## Selecting one of the crystals of three elements by its formation energy

With PBE+U in VASP, 12 crystals of three elements are calculated one at a time until a formation energy within 0.070 eV/atom of -0.699 eV/atom is found.

Below is the known mean atomic mass of every candidate.

```
candidate   structure  mean atomic mass (u)
GdIr2B2          Fddd                 112.7
Nd3FeO6        Cmc2_1                  58.5
K4V2O5           C2/c                  30.8
NiSn2F6          Cmce                  45.6
Na6Co2O5     P4_2/mnm                  25.8
CaV3O6            R3m                  28.9
Sr4Ni9O17          C2                  38.4
Eu3Pt4Ge16     I4/mmm                 104.3
CoHgO2         Pna2_1                  72.9
Li2V4O9          C2/c                  24.1
Co2Re2O7         R-3m                  54.8
Li3MnO3      P4_2/mnm                  17.7
```

Earlier results for crystals of three elements show that those with a higher mean atomic mass mostly have a higher formation energy. This guides the choice of candidates. The search starts with Nd3FeO6, which gives -3.295 eV/atom. Too low. Moving to a higher mean atomic mass, the search takes GdIr2B2, whose mean atomic mass is 112.7 u, and obtains -0.723 eV/atom. This crystal meets the target of -0.699 eV/atom, which concludes the search after two runs.